# Setting the minimum direct gap of CuI (zinc blende) by adjusting the biaxial strain in the (111) plane

We want the biaxial strain in the (111) plane at which CuI (zinc blende) has a minimum direct gap of 1.129 eV, give or take 0.006 eV, and find it with PBE in Quantum ESPRESSO. We can run calculations at -2, -1, 0, +1 and +2 % and at no other settings.

We start at +1 %, which gives 1.054 eV. Too low, then, and with one run there is no telling which direction helps. A run at 0 % follows and yields 1.095 eV. From a straight line through the last two runs, the target should lie near −0.8 %. A run at −1 %, the nearest setting on offer, gives 1.117 eV. A straight line through the last two runs reaches the target at about −1.5 %. The nearest available setting is −2 %, which gives 1.132 eV. That is close enough to the target of 1.129 eV, and the search stops after four runs.